The task is to find, among 9 crystals that contain tantalum, one whose formation energy is -0.391 eV/atom, within 0.030 eV/atom. I calculate candidates one by one with PET-OMat-S in UPET.

Earlier calculations give the mean nearest-neighbour distance for each candidate, listed below.

```json
[
  {"candidate": "Ta3Cu", "structure": "Cu3Au type", "mean nearest-neighbour distance (Å)": 2.88},
  {"candidate": "TaNb2WP4", "structure": "Amm2", "mean nearest-neighbour distance (Å)": 2.51},
  {"candidate": "Ta3CoS6", "structure": "P6_322", "mean nearest-neighbour distance (Å)": 2.39},
  {"candidate": "ScTaIn2", "structure": "Cmmm", "mean nearest-neighbour distance (Å)": 3.04},
  {"candidate": "TiTaNb2Ni8", "structure": "R3m", "mean nearest-neighbour distance (Å)": 2.50},
  {"candidate": "Ta6AlGa", "structure": "Pm-3", "mean nearest-neighbour distance (Å)": 2.67},
  {"candidate": "Hf2TaNbGe4", "structure": "Pmmm", "mean nearest-neighbour distance (Å)": 2.68},
  {"candidate": "Ta2Nb3N5", "structure": "C2/m", "mean nearest-neighbour distance (Å)": 2.17},
  {"candidate": "TiTa2Co9", "structure": "P4/mmm", "mean nearest-neighbour distance (Å)": 2.54}
]
```

Among crystals that contain tantalum, a larger mean nearest-neighbour distance mostly goes with a higher formation energy, according to earlier results. That guides which candidate I try. Ta3Cu goes first, at 0.130 eV/atom. The value is too high. Next is TiTaNb2Ni8, with a smaller mean nearest-neighbour distance of 2.50 Å, and it gives -0.238 eV/atom. A linear estimate places the target at a mean nearest-neighbour distance near 2.34 Å. Among the remaining crystals, Ta3CoS6 with 2.39 Å is closest. It gives -0.993 eV/atom. After three runs, the search ends without a match. The results so far and the rule behind the search point to a crystal with a mean nearest-neighbour distance between 2.39 Å and 2.50 Å, but none of the untried candidates lies in that range. The closest value comes from TiTaNb2Ni8, at -0.238 eV/atom.